Which of 12 crystals that contain palladium reaches a density of states near the Fermi level of 0.317 states/eV per atom, to within 0.010 states/eV per atom? Candidates are calculated in turn with PBEsol in CP2K. All structures were first relaxed with r2SCAN and then used for these calculations. Known values of mean atomic mass for the candidates are as follows.

\begin{tabular}{lrr}
\hline
candidate & structure & mean atomic mass (u) \\
\hline
TaPd3 & P6\_3/mmc & 125 \\
PdIrGe & P4/nmm & 124 \\
Au3Pd & I4/mmm & 174 \\
SrPd2As2 & I4/mmm & 90 \\
Ag3Pd & P-6m2 & 108 \\
Cu3Pd & I4/mmm & 74 \\
LiPd2Ge & Heusler & 73 \\
NiPdSiGe & P2\_1 & 66 \\
Ag2Pd3Sn & C2/m & 109 \\
NiPdSiGe & Pmn2\_1 & 66 \\
Pd5PtSi3 & Amm2 & 90 \\
PdPt3 & I4/mmm & 173 \\
\hline
\end{tabular}

Within crystals that contain palladium, those with a higher mean atomic mass have mostly shown a higher density of states near the Fermi level in earlier results, and the selection follows this rule.

The first candidate is LiPd2Ge, with a density of states near the Fermi level of 0.458 states/eV per atom. The value is too high, which points to a lower mean atomic mass. The next candidate, NiPdSiGe (P2_1) at 66 u, gives 0.308 states/eV per atom. The search therefore ends here, with this crystal as the one sought.